The aim here is to find the thickness of a hydrogen-capped film with (001) faces for which Ge (diamond) has an ionisation energy of 4.40 eV, within 0.03 eV, using PBEsol calculations in GPAW. Runs are limited to 5.8, 10.1, 14.4 and 18.7 Å, and no intermediate settings are available.

The first run, at 14.4 Å, gives 4.52 eV. This is too high, and a single run does not show which way to go, so a second run is made at 18.7 Å. It gives 4.42 eV. The result is within the tolerance of the target value, so no further runs are needed.